### Finding the strain along [11-20] under uniaxial stress at which MgCd2Te3 (P3m1) reaches the wanted volume per atom

The question is at which strain along [11-20] under uniaxial stress the volume per atom of MgCd2Te3 (P3m1) reaches 35.90 Å³, within 0.03 Å³. I answer it with MACE-MPA-0 calculations in MACE 0.3.16. The available runs cover -2.4, -1.2, 0, +1.2 and +2.4 %, with nothing in between.

The first run, at 0 %, gives 36.06 Å³.

At this point the result is too high, and stretching a crystal usually gives it more volume. That points to -1.2 %, and the run there gives 35.90 Å³. That result is close enough to 35.90 Å³, and the search ends after two runs.